Finding the biaxial strain in the (001) plane at which ZrHf2TiO8 (C2/m) reaches a given band gap

The band gap of ZrHf2TiO8 (C2/m) should reach 2.487 eV, within 0.005 eV. The biaxial strain in the (001) plane needed for this is found from PBE calculations in Quantum ESPRESSO. Calculations are available only at the following settings: -2.25, -1.5, -0.75 and 0 %.

A first run is made at -1.5 %. It gives 2.555 eV. This is too high, and one run does not show which way to go. A second run at -0.75 % gives 2.526 eV. Drawing a straight line through the last two results puts the target near +0.26 %. At 0 %, the nearest setting, the value is 2.490 eV. With this value inside the tolerance, the search is complete after three runs.